Question: what pressure gives Ga2TeS (P4/mmm) a lattice parameter c of 5.4284 Å, within 0.0050 Å? Runs at several settings with PBEsol in VASP 6.6.1 answer it. The available settings are 0, 1, 2 and 4 GPa. Runs at other values are not possible.

At 0 GPa the result is 5.5295 Å. The value so far is too high. Since pressure usually shortens the lattice parameters, the next setting should lie on the side that corrects this, so the next run uses 1 GPa. It gives 5.5026 Å. A straight line through the last two runs reaches the target at about 3.8 GPa. The nearest available setting is 4 GPa, which gives 5.4310 Å. This is within the tolerance, so the search stops here.